Screening crystals of space group Cmm2 by longitudinal speed of sound

We look among 9 crystals of space group Cmm2 for one whose longitudinal speed of sound is 4.03 km/s, to within 0.10 km/s. Each candidate is calculated separately with SevenNet-0 in SevenNet.

The table lists the volume per atom of every candidate, taken from earlier calculations.

```json
[
  {"candidate": "Mg3CdTe2S2", "volume per atom (Å³)": 28.8},
  {"candidate": "ZrTi2TaO8", "volume per atom (Å³)": 11.8},
  {"candidate": "TiIr2RuO8", "volume per atom (Å³)": 10.9},
  {"candidate": "TiTaW2", "volume per atom (Å³)": 16.7},
  {"candidate": "Ga3InSb2As2", "volume per atom (Å³)": 28.3},
  {"candidate": "ZrGeSn2O8", "volume per atom (Å³)": 12.0},
  {"candidate": "HfTi2Pb3O9", "volume per atom (Å³)": 13.8},
  {"candidate": "HfTi2NbO8", "volume per atom (Å³)": 11.6},
  {"candidate": "Zr3Hf2NbZn6", "volume per atom (Å³)": 18.5}
]
```

For crystals of space group Cmm2, earlier results point one way: a larger volume per atom mostly comes with a lower longitudinal speed of sound. The choice of candidate follows this.

The first crystal calculated is ZrTi2TaO8. Result: 7.20 km/s.

Since that is too high, we pick a crystal with a larger volume per atom, namely Ga3InSb2As2 at 28.3 Å³. It gives 3.55 km/s.

The value falls short. A smaller volume per atom should help, so Zr3Hf2NbZn6, at 18.5 Å³. It gives 3.26 km/s.

Zr3Hf2NbZn6 went the wrong way, against the rule of thumb. The volume per atom does not decide everything. We continue. Since that is too low, we pick a crystal with a smaller volume per atom, namely TiTaW2 at 16.7 Å³. It gives 4.04 km/s.

That fits, so the search stops with this crystal after four runs.